Which of 12 crystals that contain nickel has a density of 8.685 g/cm³, to within 0.100 g/cm³? We calculate the density for one candidate at a time, using revPBE in VASP. Each candidate is listed below together with its mean atomic mass, which is known beforehand.

| candidate | structure | mean atomic mass (u) |
|---|---|---|
| Ni2Ge | P6_3/mmc | 63.3 |
| Ni2BrN | P3m1 | 52.8 |
| Ni3Sn | Fm-3m | 73.7 |
| Ni3Pt | Fm-3m | 92.8 |
| Ni3Pd | Fm-3m | 70.6 |
| FeNi | CsCl type | 57.3 |
| NiAs3 | Im-3 | 70.9 |
| Ni3IrSi2Ge2 | Pm | 71.2 |
| AlNi | P4/mmm | 42.8 |
| NiMoSi | half-Heusler | 60.9 |
| NiP3 | Im-3 | 37.9 |
| Ni3Sb | Fm-3m | 74.5 |

Earlier results give a useful hint here. For crystals that contain nickel, a higher mean atomic mass mostly goes together with a higher density, so we can use the mean atomic mass of each candidate to guide the choice.

We start with Ni3Sb, for which the calculation gives 9.297 g/cm³. The value lies above the target, so the next candidate should have a lower mean atomic mass. We take Ni3Pd, with 70.6 u, and obtain 9.396 g/cm³. The step to Ni3Pd went against the rule of thumb and away from the target. The mean atomic mass alone does not settle the matter, so we go on. Since the result is too high, we choose Ni2Ge, whose mean atomic mass of 63.3 u is lower. The calculation gives 8.634 g/cm³. With this result the search ends, since the crystal matches the target of 8.685 g/cm³.